On the choice of thickness of a film with (11-20) faces for a given minimum direct gap of InAgO2 (R-3m)

Calculations with PBEsol, performed in the unnamed plane-wave code, are used to determine the thickness of a film with (11-20) faces at which the minimum direct gap of InAgO2 (R-3m) equals 0.446 eV to within 0.008 eV. Calculations are available only at the following settings: 4.9, 6.6, 8.2 and 9.8 Å.

The search begins at 8.2 Å, where the result is 0.470 eV.

The value is too high. Since one run alone does not indicate the direction, a further calculation is performed at 4.9 Å. It yields 0.665 eV.

The previous step proved to be in the wrong direction, and a run at 9.8 Å, on the opposite side, returns 0.449 eV.

The target of 0.446 eV is thereby met within the tolerance, and the search stops here.